Runs with PBEsol in VASP 6.6.1 are used to find the biaxial strain in its plane at which Bi2Te2Se (single layer) has an electron affinity of 4.60 eV, to within 0.02 eV. Calculations are available only at the following settings: -0.8, 0, +0.8 and +1.6 %.

The search begins at +1.6 %, which gives 4.84 eV. The search proceeds to 0 % and obtains 4.59 eV. This follows from the first run, made at the edge of the range, having returned too high a value, which left only one side to explore. As this falls within the tolerance, the search is complete.